**Selection of a crystal from crystals of space group P-6m2 for a set density**

The question addressed was which of 12 crystals of space group P-6m2 would have a density of 5.564 g/cm³ with a tolerance of 0.200 g/cm³. Calculations with PBEsol in GPAW 26.7.0 were performed on one candidate at a time. The mean atomic mass of each candidate was already known and is listed in the following table.

```json
[
  {"candidate": "Ni2SnBi", "mean atomic mass (u)": 111.3},
  {"candidate": "Nb2VN3", "mean atomic mass (u)": 46.5},
  {"candidate": "Ti4ZnPbC2", "mean atomic mass (u)": 61.0},
  {"candidate": "Ti4ZnSnC2", "mean atomic mass (u)": 49.9},
  {"candidate": "V4P2O", "mean atomic mass (u)": 40.2},
  {"candidate": "ScCdSi", "mean atomic mass (u)": 61.8},
  {"candidate": "In7Sn", "mean atomic mass (u)": 115.3},
  {"candidate": "LuY2ScO6", "mean atomic mass (u)": 49.4},
  {"candidate": "InPS2", "mean atomic mass (u)": 52.5},
  {"candidate": "Ti4AlSnC2", "mean atomic mass (u)": 45.1},
  {"candidate": "Ti4ZnGeC2", "mean atomic mass (u)": 44.2},
  {"candidate": "Ru4GeSn", "mean atomic mass (u)": 99.3}
]
```

In earlier results for crystals of space group P-6m2, crystals whose mean atomic mass was higher mostly also had a higher density. Candidates were chosen with this in mind.

In7Sn was calculated first, and its density was found to be 7.492 g/cm³. As the value exceeded the target, the next candidate was Ru4GeSn, whose mean atomic mass was lower at 99.3 u. The result was 11.222 g/cm³. Against the expected tendency, Ru4GeSn gave a value further from the target, so the mean atomic mass could not account for everything. Being too high, the result led to the choice of V4P2O, a crystal with a lower mean atomic mass of 40.2 u, which yielded 5.215 g/cm³. A straight line through the last two results put the target at a mean atomic mass of about 43.6 u. Of the candidates left, Ti4ZnGeC2 came nearest, at 44.2 u, and it gave 5.550 g/cm³. This crystal matched the target of 5.564 g/cm³, and the search ended after four runs.